**Zr2HfCN2 (I4mm): finding the biaxial strain in the (001) plane that gives a chosen mean nearest-neighbour distance**

Using MACE-MPA-0 in MACE 0.3.16, I searched for the biaxial strain in the (001) plane that brings the mean nearest-neighbour distance of Zr2HfCN2 (I4mm) to 2.2609 Å, within 0.0010 Å. The settings are limited to 0, +0.8, +1.6 and +2.4 %, so any run has to use one of them.

The first run, at 0 %, gave 2.2689 Å. Starting from the extreme setting gave a result above the target, so there was only one direction left to go. I moved to +1.6 %, and the result was 2.2530 Å. A straight line through the last two runs reaches the target at about +0.81 %. The nearest setting available is +0.8 %, and it gave 2.2608 Å. Since this lies within the tolerance, no further runs were needed. The search took three runs in total.